# What biaxial strain in the (0001) plane brings the mean nearest-neighbour distance of Al2GaInP4 (R3m) to a target value

To find the biaxial strain in the (0001) plane at which the mean nearest-neighbour distance of Al2GaInP4 (R3m) comes to 2.390 Å (within 0.001 Å), I ran GFN1-xTB calculations in tblite. Settings other than -3, -2, -1 and 0 % could not be run, so only those values are covered.

At -1 %, the first calculation comes out at 2.409 Å. Given that stretching a crystal usually moves its atoms apart and that the result is too high, -3 % is next. That run returned 2.390 Å. That is within tolerance of the target, so the search stops here.